Which of 11 crystals that contain gallium reaches a band gap of 1.14 eV, to within 0.20 eV? Candidates are calculated in turn with HSE06 in VASP. Before these calculations, the geometries were relaxed with PBE.

The table gives the known mean atomic mass of every candidate.

| candidate | mean atomic mass (u) |
|---|---|
| NaGaSi2O6 (C2/c) | 24 |
| Li4AlGa2InO8 (C2) | 27 |
| AlGaAsP (I2_12_12_1) | 51 |
| ScGaCu2O4 (P-3m1) | 38 |
| Al3Ga2BN6 (P3m1) | 26 |
| LaYGa2O6 (P4/mmm) | 46 |
| Rb2KGaF6 (Fm-3m) | 39 |
| GaSbTeS2 (Imm2) | 77 |
| Sr6GaN5 (P6_3/mcm) | 55 |
| Ga2InN3 (P6_3mc) | 49 |
| GaN (zinc blende) | 42 |

Earlier results for crystals that contain gallium show that those with a higher mean atomic mass mostly have a smaller band gap, and this guides the choice of candidates. For LaYGa2O6, the first candidate, the result is 4.42 eV. The value is too high, which points to a higher mean atomic mass. The next candidate, GaSbTeS2 at 77 u, gives 0.40 eV. Since the result falls short of the target, the next choice is Sr6GaN5, whose mean atomic mass of 55 u is lower. It yields 1.19 eV. With this result the crystal sought is found, and no further candidates are examined.